The target was a density of 5.729 g/cm³ for HfMo2O8 (C2/c), with a tolerance of 0.010 g/cm³, and the setting to find was the biaxial strain in the (001) plane. All runs used SevenNet-0 in SevenNet. Runs were possible at -2, -1, 0, +1 and +2 % and at no other settings.

The starting point was 0 %, and the run there gave 5.599 g/cm³. With the result too low, I used the fact that stretching a crystal usually lowers its density to pick the side of the next step. -1 % gave 5.666 g/cm³. Drawing a straight line through the last two results put the target at roughly -1.9 %, so I ran the closest available setting, -2 %. It gave 5.732 g/cm³. With that run inside the tolerance, the search was complete after three runs.